## Among crystals of space group Pm, a crystal with a given band gap

One at a time, 14 crystals of space group Pm are calculated with HSE06 in the unnamed plane-wave code until one shows a band gap of 0.7 eV, within 0.1 eV. The crystal structures had been relaxed with PBE+D3(BJ) before these calculations.

Listed below is the mean atomic mass of every candidate, which is known in advance.

```
candidate   mean atomic mass (u)
VPtTe2Se2                  109.9
PtSnSe2S2                   89.3
CrMoS6                      42.5
W3MoTe7Se                  135.0
CrTeO6                      34.4
W3MoTe8                    139.0
CdSnO2                      65.8
MgSnO2                      43.8
TiPtTe2Se2                 109.3
W3MoTe4Se4                 122.8
WMoSe2S2                    83.6
ZnSnO2                      54.0
WSeS                        98.3
CrMoO6                      30.5
```

The choice is guided by earlier results for crystals of space group Pm: in these, a higher mean atomic mass mostly comes with a smaller band gap. For CrTeO6, the first candidate, the result is 2.4 eV. That is too high, so a crystal with a higher mean atomic mass comes next: PtSnSe2S2, whose mean atomic mass is 89.3 u. It gives 0.8 eV. The crystal thus meets the target within the tolerance, and the search ended.